Runs with PBEsol in Quantum ESPRESSO are used to find the biaxial strain in the (001) plane at which the phonon-limited electron mobility at 300 K normal to the strained plane of GaBP2 (P-4m2) equals 1877.8 cm²/(V s) within 8.0 cm²/(V s). Mobilities combine HSE06 bands (VASP) with GGA electron–phonon couplings (Quantum ESPRESSO). Calculations are available only at the following settings: -1.5, -1, -0.5 and 0 %.

The search begins at 0 %, with a result of 1795.1 cm²/(V s). The opening run took the outermost setting and fell short of the target. This leaves a single direction open. Moving to -1 % gives 1853.9 cm²/(V s). From the last two runs, a linear estimate gives about -1.41 %. The closest available setting, -1.5 %, yields 1895.5 cm²/(V s). Neither -1.5 % nor -1 % gives a result within the tolerance, although the target of 1877.8 cm²/(V s) falls between them and no setting lies in between. Of the two, -1.5 % comes closer, with 1895.5 cm²/(V s). A straight line through both results meets the target at roughly -1.29 %.